To identify a crystal with an effective electron mass of 0.513 mₑ (tolerance 0.020 mₑ) among 15 crystals of space group I4mm, PBE calculations were run in GPAW 26.7.0 for one candidate at a time. The table below gives the band gap for each candidate, as obtained in previous calculations.

| candidate | band gap (eV) |
|---|---|
| LuMgAlO4 | 1.304 |
| Zr2HfSnPb4O12 | 2.263 |
| ScBiSO2 | 1.663 |
| Li3Be4AgP4 | 0.874 |
| LaLuMgO4 | 2.982 |
| TiSnPb2O6 | 2.155 |
| Ba3CaCl4F4 | 5.383 |
| LaAlPbO4 | 2.357 |
| Cs2SnICl5 | 1.685 |
| In4Tl4I3Br4Cl | 1.553 |
| ZrTiGe2O6 | 1.705 |
| ZrWO5 | 1.408 |
| Ba4ZrHf2TiO12 | 2.652 |
| SrHf2PbO6 | 3.367 |
| Cs2SnI5Cl | 0.430 |

Earlier results for crystals of space group I4mm showed that those with a larger band gap mostly had a larger effective electron mass. This guided the choice of candidates.

A first calculation for Ba4ZrHf2TiO12 yielded an effective electron mass of 0.753 mₑ.

The result was too high, so a crystal with a smaller band gap was chosen next: Li3Be4AgP4, with a band gap of 0.874 eV. It gave 0.504 mₑ.

This crystal met the requirement, and the search ended after two runs.